Goal: find which of 13 sulfur-doped crystals has a change in volume per atom of -1.66 %, within 0.20 %. We calculate the change in volume per atom one candidate at a time with r2SCAN in the unnamed plane-wave code.

Earlier calculations give the distance to the site's neighbours for all candidates, collected in this table.

| candidate | crystal structure | defect | mean distance to neighbours (Å) |
|---|---|---|---|
| MnB2 | P6/mmm | S-doped, cell of 24 atoms | 1.89 |
| Ge | P6_3/mmc | S-doped, cell of 32 atoms | 2.55 |
| Al3As2P | P3m1 | S-doped, cell of 24 atoms | 2.47 |
| Ba2LaTaO6 | R-3 | S-doped, cell of 30 atoms | 2.55 |
| BaFeO3 | P6_3/mmc | S-doped, cell of 30 atoms | 2.23 |
| MgTe | R3m | S-doped, cell of 24 atoms | 2.53 |
| Th2BrN2Cl | P2_1/m | S-doped, cell of 24 atoms | 3.51 |
| MgScGaSnN4 | Pm | S-doped, cell of 32 atoms | 2.44 |
| In2Ge2O7 | Fd-3m | S-doped, cell of 44 atoms | 2.24 |
| LuVO4 | I4_1/amd | S-doped, cell of 36 atoms | 2.05 |
| Ga4Sb2AsP | Pm | S-doped, cell of 32 atoms | 2.50 |
| Al7As5P2 | R3m | S-doped, cell of 42 atoms | 2.45 |
| Ba3SnO | Pm-3m | S-doped, cell of 40 atoms | 2.96 |

For sulfur-doped crystals, past results show distance to the site's neighbours and change in volume per atom mostly moving in opposite directions: a larger distance to the site's neighbours, a smaller change in volume per atom. That steers the search.

Run 1 is S-doped MgScGaSnN4, and the change in volume per atom comes out as 4.38 %. Too high, so we chose S-doped Ba3SnO, with a larger distance to the site's neighbours of 2.96 Å. It gives 3.74 %. Since the value exceeds the target, the next candidate is S-doped Th2BrN2Cl, whose distance to the site's neighbours is larger at 3.51 Å. Its result is -1.60 %. That matches -1.66 % within the tolerance, so this is our crystal.